To find the biaxial strain in the (110) plane at which MnAlCo2 (Heusler) has an in-plane stress of -7.94 GPa (within 0.70 GPa), I did a series of PBEsol runs with VASP. We can run at -1.6, -0.8, +0.8 and +1.6 %, but not at anything in between or beyond those.

The first run, at +1.6 %, gave 6.54 GPa. Because more stretching needs more tensile stress, a value that is too high tells you which side of the range to search. I therefore went to +0.8 % and got 3.43 GPa. Fitting a straight line to the last two runs points to about -2.12 %. The run at -1.6 %, as close to that as the settings allow, gave -7.87 GPa. That falls within the tolerance, so no further runs were needed.